# Search over biaxial strain in the (0001) plane for the density of states near the Fermi level of ReSnSe3S (P3m1)

At which biaxial strain in the (0001) plane does ReSnSe3S (P3m1) have a density of states near the Fermi level of 0.62 states/eV per atom, within 0.01 states/eV per atom? To be answered by PBE+D3(BJ) calculations in GPAW 26.7.0. Runs are available only at -3, -2, -1 and 0 %.

Start at 0 %. Result: 0.55 states/eV per atom. Result of the first run is below the target. That run already sat at the limit of the range, so the search can only move one way. −2 % gives 0.62 states/eV per atom. That meets the tolerance. No further runs needed.